The workflow calculates the maximum zone-centre phonon frequency without LO shift of 13 crystals that contain tantalum, one at a time. It stops when a result lies within 30 cm⁻¹ of 836 cm⁻¹. The calculations use PBEsol in GPAW. Earlier calculations provide the starting data. The table lists the mean nearest-neighbour distance for each candidate.

| candidate | mean nearest-neighbour distance (Å) |
|---|---|
| TaPt (CsCl type) | 2.78 |
| TaNbSb2 (Imm2) | 2.77 |
| Ca2TaBiO6 (Fm-3m) | 2.20 |
| TaAlCo2 (P4/mmm) | 2.51 |
| HfTa3C4 (Pmmm) | 2.23 |
| TaVRu2 (P4/mmm) | 2.60 |
| BaTaO3 (cubic perovskite) | 2.21 |
| TaC (P6_3/mmc) | 2.13 |
| Ta2O5 (Cmmm) | 1.94 |
| Ta2Ni (antifluorite) | 2.55 |
| HfTaSi2 (R-3m) | 2.58 |
| Ta3MoC4 (Pmmm) | 2.20 |
| TaCo2Ag (P4/mmm) | 2.60 |

Among crystals that contain tantalum, a larger mean nearest-neighbour distance mostly goes with a lower maximum zone-centre phonon frequency without LO shift. The search uses this to choose the next candidate. TaCo2Ag is calculated first. It gives 265 cm⁻¹. This result is too low. The next candidate therefore has a smaller mean nearest-neighbour distance. It is TaC, with a mean nearest-neighbour distance of 2.13 Å. Its result is 713 cm⁻¹. From the two latest results, a linear estimate puts the target at a mean nearest-neighbour distance of 2.00 Å. The next candidate is Ta2O5, whose mean nearest-neighbour distance is 1.94 Å. The calculation gives 849 cm⁻¹. The target of 836 cm⁻¹ is met by this crystal. The search stops after three runs.